Which of 13 crystals of space group R32 has a minimum direct gap of 1.521 eV, within 0.100 eV? Candidates are run in turn with LAK in VASP. The crystal structures were relaxed with PBEsol beforehand.

For guidance, the mean atomic mass of each candidate is known and tabulated here.

| candidate | mean atomic mass (u) |
|---|---|
| Sc2ZrPbO6 | 48.43 |
| CdSnO3 | 55.82 |
| LaSc2SbO6 | 44.66 |
| LiP2HO6 | 16.59 |
| SrTiBi2O6 | 64.94 |
| LaCo3B4O12 | 27.55 |
| SrTiIn2O6 | 46.11 |
| BaAl2SnO6 | 40.60 |
| SrSc2HfO6 | 45.20 |
| YAlS3 | 42.41 |
| AlInO3 | 37.96 |
| KLiTa2O6 | 50.39 |
| ScAlO3 | 23.99 |

The choice of candidates follows a trend seen earlier for crystals of space group R32. Where the mean atomic mass is higher, the minimum direct gap is mostly smaller. Starting with SrSc2HfO6, the calculated minimum direct gap is 3.559 eV. The value exceeds the target. Next is SrTiBi2O6, which has a higher mean atomic mass (64.94 u). Result: 0.899 eV. A straight line through the last two results puts the target at a mean atomic mass of about 60.32 u. Of the remaining candidates, CdSnO3 (55.82 u) is nearest. It gives 1.470 eV. That matches the target of 1.521 eV, so this crystal is the one sought. The search is complete after three runs.